## Minimum direct gap of AlGa2As3 (Imm2) as a function of biaxial strain in the (001) plane

Target: a minimum direct gap of 1.82 eV for AlGa2As3 (Imm2), within 0.02 eV. Setting: biaxial strain in the (001) plane. Method: GLLB-SC in GPAW 26.7.0. For the record, PBEsol was used to relax the crystal structures before these values were calculated. Runs can be done only at -2, -1, 0, +1 and +2 %, and at no other settings.

The first run, at 0 %, gives 1.73 eV. The result falls short of the target. To see which way to go, a second run at -1 % follows, giving 1.78 eV. A straight line through the last two runs reaches the target at about -1.8 %. The nearest available setting is -2 %, which gives 1.82 eV. That is within tolerance of the target, so the search stops here after three runs.

Here are all the runs from above, in the order they were carried out.

| strain (%) | minimum direct gap (eV) |
|---|---|
| 0 | 1.73 |
| -1 | 1.78 |
| -2 | 1.82 |